Search over 11 crystals that contain yttrium. Target bulk modulus: 171 GPa within 6 GPa. Each candidate is a separate optB88-vdW calculation in SIESTA 5.4.2.

Earlier calculations give the volume per atom for every candidate. These values are listed here.

```
candidate,structure,volume per atom (Å³)
Y4PTe3,Pm-3m,27.76
SrYPb6,Fm-3m,30.82
YAlO3,cubic perovskite,10.28
Y2InN3,P-3m1,14.22
YGaN2,R-3m,12.34
YScAlN3,P3m1,11.61
YPb3,Cu3Au type,29.57
Y4PN3,Pm-3m,16.92
Y2PN,P4/mmm,18.99
YAlN2,P3m1,14.47
YS,rock salt,21.17
```

Earlier results for crystals that contain yttrium show a trend. Those with a larger volume per atom mostly have a lower bulk modulus. This guides the choice of the next candidate.

The first candidate is Y4PN3. Its bulk modulus comes out as 129 GPa. The result is below the target. YScAlN3 has a smaller volume per atom (11.61 Å³) and is tried next. It gives 191 GPa. By a straight line through the last two points, the target lies at a volume per atom of about 13.32 Å³. The next pick is Y2InN3 (14.22 Å³), which gives 156 GPa. Drawing a straight line through the last two results gives a volume per atom of about 13.10 Å³. YGaN2, at 12.34 Å³, is the nearest candidate left. Its result is 171 GPa. This crystal fits. The search is complete after four runs.